Goal: a density of 11.006 g/cm³, to within 0.100 g/cm³. The candidates are 8 crystals of space group P-62m. PBE calculations in the unnamed code are run for one at a time.

The table lists the known mean atomic mass of each candidate:

\begin{tabular}{lr}
\hline
candidate & mean atomic mass (u) \\
\hline
Ta2NbN3 & 82.80 \\
ZrVRu & 81.08 \\
Mn2As & 61.60 \\
Zr3VRu3Si2 & 76.00 \\
Mn2Sb & 77.21 \\
Mn2P & 46.95 \\
CaZrAg2Pb2 & 126.91 \\
HfFeGe & 102.32 \\
\hline
\end{tabular}

Among crystals of space group P-62m, a higher mean atomic mass mostly goes with a higher density. Earlier results show this. We use it to pick the next candidate. We start with Mn2As. The result is 7.585 g/cm³. Too low. We move to a higher mean atomic mass and pick HfFeGe (102.32 u). The result is 11.034 g/cm³. Close enough. This is the crystal with a result near 11.006 g/cm³, and no more candidates are needed.